Finding a crystal with a given maximum zone-centre phonon frequency without LO shift among crystals of two elements

Task: among 10 crystals of two elements, find one with a maximum zone-centre phonon frequency without LO shift of 128 cm⁻¹, within 10 cm⁻¹. Each candidate is calculated in turn with SevenNet-l3i5 in SevenNet.

Earlier calculations give the volume per atom of each candidate. The table lists them.

```
candidate   structure  volume per atom (Å³)
GeC              Pnnm                  12.9
Ni5Pd           P-6m2                  11.7
CuIr        CsCl type                  13.2
Ni3Si      Cu3Au type                  10.7
SrMg        CsCl type                  36.8
Hf2Ag          I4/mmm                  20.8
TiFe        CsCl type                  12.9
BiTe        rock salt                  34.5
CrSi2          P6_222                  11.9
In4Ni          I4/mmm                  22.6
```

The rule for crystals of two elements is simple. A larger volume per atom mostly comes with a lower maximum zone-centre phonon frequency without LO shift. So volume per atom guides the search.

The calculation for TiFe comes first. It gives a maximum zone-centre phonon frequency without LO shift of 180 cm⁻¹.

That is too high. So a crystal with a larger volume per atom is next: CuIr, with 13.2 Å³. It gives 200 cm⁻¹.

CuIr went the wrong way, against the rule of thumb. The volume per atom alone does not decide the result. We continue. With the value above the target, a candidate with a larger volume per atom is needed, and Hf2Ag (20.8 Å³) gives 147 cm⁻¹.

Linear estimate for the volume per atom: about 23.5 Å³. Nearest remaining candidate: In4Ni, with 22.6 Å³. Result: 127 cm⁻¹.

This is the crystal we were looking for.